We seek the strain along [001] under uniaxial stress at which In4CuAg (I422) has a volume per atom of 21.08 Å³, to within 0.01 Å³. The answer comes from r2SCAN calculations run in the unnamed code. Runs can be carried out at 0, +1, +2 and +3 %, and at no other setting.

The search begins at 0 %, which yields 20.94 Å³. So far the value is too low. The relevant fact is that stretching a crystal usually gives it more volume. Accordingly, +1 % is tried next. Its result is 21.00 Å³. A straight line through the last two runs reaches the target at about +2.3 %. The nearest available setting is +2 %, which gives 21.04 Å³. A linear estimate based on the two most recent runs gives about +3.0 %. The nearest setting available is +3 %, and the result there is 21.08 Å³. This meets the target of 21.08 Å³ within the tolerance. Four runs were needed in total.